## Adjusting the biaxial strain in the (001) plane to set the volume per atom of Ti2SiC (Pmm2)

For Ti2SiC (Pmm2), we searched for the biaxial strain in the (001) plane yielding a volume per atom of 13.73 Å³ within 0.02 Å³, with each run calculated at the PBEsol level in GPAW. Runs can be carried out only at 0, +0.8, +1.6 and +2.4 %, with no intermediate settings.

At 0 %, the initial run returns 13.30 Å³. It is known that stretching a crystal usually gives it more volume. As the value reached so far is too low, the search moves to the side this points to, where +0.8 % gives 13.44 Å³.

From a straight line through the last two points, the target should lie at roughly +2.46 %. The run at +2.4 %, the nearest setting available, yields 13.72 Å³. This value is within the tolerance, so the search ends after three runs.